## How to find the pressure that gives K2SnPbBr6 (P4/mmm) a wanted density

We want to find the pressure at which K2SnPbBr6 (P4/mmm) has a density of 3.692 g/cm³, allowing 0.020 g/cm³ either way. Each run is a calculation with PBE in VASP 6.6.1. Runs are available at 0, 0.5, 1 and 2 GPa and at no other settings.

A first calculation at 0 GPa yields 3.530 g/cm³.

A value that is too low can be corrected with some basic physics: pressure raises the density. So we move to 1 GPa. This gives 3.701 g/cm³.

That result is close enough to 3.692 g/cm³, and we can stop.

For the exact value of 3.692 g/cm³, interpolation between the runs suggests about 0.947 GPa.